Which of 9 crystals that contain bromine has an effective electron mass of 0.28 mₑ, within 0.03 mₑ? Candidates are calculated one after another with LDA in VASP. The crystal structures had been relaxed with PBE before these calculations.

From earlier calculations, the band gap of every candidate is already known:

```
candidate,band gap (eV)
Cs2LiSbBr6 (Amm2),0.499
RbAu2Br3 (Cmcm),1.243
Ba3CaBr8 (Pm-3m),3.564
Cs2SnI3BrCl2 (Cm),0.595
KAu2Br3 (Cmcm),2.328
Cs2Au2Br3Cl3 (Fmm2),0.882
Mg4CBr4 (I4/mmm),0.815
CsKPdBr4 (Pmmm),1.176
Cs2SnI3Br3 (Fmm2),0.416
```

For crystals that contain bromine, earlier results show that the effective electron mass is mostly larger where the band gap is larger. This rule guides which candidate comes next.

1. Starting with RbAu2Br3 gives 0.42 mₑ.
2. With the result too high, Mg4CBr4 is chosen for its smaller band gap of 0.815 eV. It returns 0.12 mₑ.
3. On a straight line through the previous two results, the target falls at a band gap of about 1.043 eV. Next is CsKPdBr4 (1.176 eV), giving 0.97 mₑ.
4. Joining the two latest results by a straight line points to a band gap of roughly 0.883 eV. Cs2Au2Br3Cl3, with 0.882 eV, is nearest among those left and yields 0.30 mₑ.

This is the crystal the search was looking for, found after four runs.